# Reaching a chosen maximum zone-centre phonon frequency without LO shift in GaAlP2 (P3m1) by adjusting pressure

We want to find the pressure at which GaAlP2 (P3m1) attains a maximum zone-centre phonon frequency without LO shift of 425 cm⁻¹, to within 1 cm⁻¹. This is done with a series of calculations using PW91 in GPAW 26.7.0. In answering it, we can draw only on calculations at 0, 0.5, 1, 1.5 and 2 GPa, the settings at which runs are possible.

The first run, at 1 GPa, gives 431 cm⁻¹. So far the value is above the target. To learn which way to go, we make a second run at 0 GPa, and it returns 425 cm⁻¹. Since this is within the tolerance, no further runs are needed, and the search ends after two runs.